**Setting the volume per atom of ZnO (zinc blende) by varying the biaxial strain in the (111) plane**

At which biaxial strain in the (111) plane does the volume per atom of ZnO (zinc blende) come to 12.24 Å³, within 0.01 Å³? This is determined with PET-OMat-S in UPET 0.3.1. No settings other than -1.5, -1, -0.5 and 0 % were considered in the runs.

A first run at 0 % gives 12.40 Å³. The result is too high, and stretching a crystal usually gives it more volume. The next setting is therefore −0.5 %, for which 12.32 Å³ is obtained. The target is estimated at about −1.00 % by a straight line through the last two points. A run at −1 %, the nearest available setting, gives 12.25 Å³. The target is thus met within the tolerance after three runs.